The task is to find the pressure at which NbMoN2 (P-6m2) has a mean nearest-neighbour distance of 2.1566 Å. A deviation of 0.0020 Å is allowed. Each run is a calculation with PBEsol, done in VASP. Calculations are available only at 0, 5, 10, 15 and 20 GPa.

We start at 0 GPa. The result is 2.1755 Å. The value so far is too high. We know that pressure usually brings the atoms closer together. So the next setting is 10 GPa, on the side this points to. It gives 2.1561 Å. The target of 2.1566 Å is reached within the tolerance. The search ends after two runs.